## Screening films with (101) faces by electron affinity

The aim is to find, among 8 films with (101) faces, a crystal whose electron affinity comes to 3.862 eV within 0.080 eV. The electron affinity of one candidate at a time is calculated with r2SCAN in VASP. The crystal structures used here had already been relaxed with PBEsol before these calculations were run.

Earlier calculations supply the band gap of the candidates, and the table below gathers these values.

| candidate | crystal structure | film | band gap (eV) |
|---|---|---|---|
| BaSrCl4(101) | P4/mmm | 12.3 Å | 5.8 |
| HfO2(101) | P4_2/nmc | 8.8 Å | 4.8 |
| BaZn2As2(101) | I4/mmm | 3.9 Å | 0.9 |
| Sc2BiBrO4(101) | P4/mmm | 7.2 Å | 3.2 |
| Zr4HfO10(101) | I4/m | 8.5 Å | 4.4 |
| GeO2(101) | rutile | 9.7 Å | 2.3 |
| Bi2SeO2(101) | I4/mmm | 7.4 Å | 2.1 |
| BaRu2As2(101) | I4/mmm | 3.9 Å | 0.2 |

For films with (101) faces, earlier results show that the band gap and the electron affinity mostly move in opposite directions, with a larger band gap usually meaning a smaller electron affinity. This pattern guided which candidates were tried.

For HfO2(101), the first crystal tried, the result is 2.328 eV. Since the value lies below the target, the search moves to a smaller band gap and takes Bi2SeO2(101) (2.1 eV), which yields 2.779 eV. The value falls short, so BaRu2As2(101) is calculated next, as its band gap of 0.2 eV is smaller. This gives 4.178 eV. A straight line through the last two results puts the target at a band gap of about 0.6 eV. Of the candidates left, BaZn2As2(101) comes closest, with 0.9 eV, and gives 3.237 eV. For this search, the expected band gap lay between 0.2 eV and 0.9 eV, as indicated by the results so far and by the rule used to choose candidates. Since no untried candidate has a band gap in that window, the search was ended there. The closest value came from BaRu2As2(101), at 4.178 eV.